Among 11 films that contain aluminium, the task is to find a crystal whose ionisation energy is 6.879 eV to within 0.050 eV. The ionisation energy is calculated with AM05, in SIESTA, candidate by candidate. Before the calculations, the structures were relaxed using PBEsol. Earlier calculations supply the band gap for the candidates, tabulated here.

```
candidate           crystal structure                    film  band gap (eV)
AlSb(10-10)                  wurtzite                   3.8 Å            1.9
AlGa2In2As5(11-20)                R3m                   4.1 Å            1.7
AlP(10-10)                   wurtzite                  10.0 Å            1.8
Al3InO6(0001)                       –  9 Å, In at the surface            2.3
Al2GaIn2As5(11-20)                R3m                   8.3 Å            1.2
LiAlH4(110)                     P-43m                  11.3 Å            3.7
AlGaIn3P5(010)                     Cm                   4.0 Å            1.9
AlGaInSb3(100)                   Imm2                   8.9 Å            0.7
Ga3AlN4(11-20)                   P3m1                   7.9 Å            2.0
AlGaB2N4(11-20)                  P3m1                   4.3 Å            1.6
AlInP2(11-20)                     R3m                   4.0 Å            2.0
```

The choice is guided by earlier results for films that contain aluminium: where the band gap is larger, the ionisation energy is mostly higher too.

The first candidate is Al2GaIn2As5(11-20), with an ionisation energy of 4.991 eV. Below target. Next is LiAlH4(110), whose band gap is larger, at 3.7 eV. It returns 6.872 eV. That matches the target of 6.879 eV within the tolerance, so this is the crystal looked for, found after two runs.